Find the strain along [0001] under uniaxial stress for which the mean nearest-neighbour distance of GaAlP2 (P3m1) equals 2.3433 Å, within 0.0007 Å. The calculations use LDA and run in CP2K. Only the following settings can be computed: -1.5, 0, +1.5 and +3 %.

The first setting is −1.5 %. The value there is 2.3354 Å. We have a value that is too low. It is known that stretching a crystal usually moves its atoms apart. This points to 0 % as the next setting. That run gives 2.3428 Å. This value is close enough to the target of 2.3433 Å. The search stops here.